Target: a Fermi velocity of 3.541 ×10⁵ m/s for NbSbBr (P3m1), within 0.030 ×10⁵ m/s, reached by adjusting the biaxial strain in the (0001) plane. Each run is an AM05 calculation in Elk 10.4.9. The crystal structures had been relaxed with a different method, PBE+D3(BJ), before these calculations. Runs can be performed at the following settings only: -1, -0.5, 0, +0.5 and +1 %.

The search begins at 0 %, which gives 3.630 ×10⁵ m/s. The value is too high, and the direction to go is not yet clear. A second run at +0.5 % gives 3.468 ×10⁵ m/s. The results of 0 % and +0.5 %, two neighbouring settings, lie on either side of 3.541 ×10⁵ m/s. Neither is within the tolerance, so no setting is found. The nearer result is that of +0.5 %, 3.468 ×10⁵ m/s. Interpolating linearly gives an estimate of about +0.27 %.